### Searching among films with (100) faces that contain oxygen for a crystal with a set ionisation energy

Using r2SCAN in the unnamed plane-wave code, I calculate the ionisation energy of 10 films with (100) faces that contain oxygen one at a time until one reaches 4.58 eV within 0.10 eV. From earlier calculations I already have the mean nearest-neighbour distance for every candidate:

```
candidate       crystal structure    film  mean nearest-neighbour distance (Å)
SrZnO2(100)                  Pnma  11.6 Å                                2.041
ScZrTaO6(100)              P4_2nm   4.8 Å                                1.915
Sr2TiSnO6(100)               I4/m   5.6 Å                                2.007
Na3VO4(100)                 I-42m  12.5 Å                                1.906
HfGeO4(100)                  Cmmm  13.2 Å                                1.899
CsRbO2(100)                  Imm2  10.5 Å                                2.163
BaZrO3(100)                I4/mcm   9.0 Å                                2.152
Sr2GaSbO6(100)               I4/m   8.3 Å                                2.016
GeO2(100)                  rutile   8.9 Å                                1.843
CdSn2O3(100)                 C2/m   9.1 Å                                2.125
```

For films with (100) faces that contain oxygen, earlier results link a larger mean nearest-neighbour distance to a lower value of ionisation energy in most cases. I pick candidates with this in mind.

First I calculate Sr2TiSnO6(100) and get 5.64 eV. The result is above the target. Next is SrZnO2(100), with a larger mean nearest-neighbour distance of 2.041 Å, which gives 5.13 eV. Too high, so I move to a larger mean nearest-neighbour distance and pick CdSn2O3(100) (2.125 Å). The result is 4.57 eV. That matches the target of 4.58 eV within the tolerance, and I stop after three runs.